Control of the minimum optical phonon frequency of HfSe2 (CdI2 type) by pressure

At which pressure does the minimum optical phonon frequency of HfSe2 (CdI2 type) reach 96.08 cm⁻¹, within 0.50 cm⁻¹? We answer this with PBE+D3(BJ) calculations in VASP. Calculations are available only at 0, 1, 2 and 4 GPa.

The run at 2 GPa returns 101.64 cm⁻¹. Since the result is too high and a single run fixes no direction, 1 GPa is tried next and gives 98.74 cm⁻¹. A linear estimate from the last two runs points to about 0.1 GPa. We run the nearest setting, 0 GPa, and obtain 96.30 cm⁻¹. This is within tolerance, and the search ends.